Finding the biaxial strain in the (001) plane that gives NaBiS2 (I4_1/amd) a chosen mean nearest-neighbour distance

We look for the biaxial strain in the (001) plane that brings the mean nearest-neighbour distance of NaBiS2 (I4_1/amd) to 2.8201 Å, with a tolerance of 0.0050 Å, using PET-MAD-S 1.6 calculations in UPET. The set of available settings is limited to -2, -1, 0, +1 and +2 %.

At 0 %, the first calculation gives 2.8286 Å. At this stage the value is too high. We know that stretching a crystal usually moves its atoms apart, so we move to −2 % and obtain 2.7768 Å. The results at −2 % and 0 % bracket the target. A run at −1 %, in between, gives 2.8048 Å. The target of 2.8201 Å lies between the results for −1 % and 0 %, which are neighbouring settings, but neither result falls within the tolerance. The closer of the two is 0 %, with 2.8286 Å. A straight line between the two results would reach the target at about −0.4 %.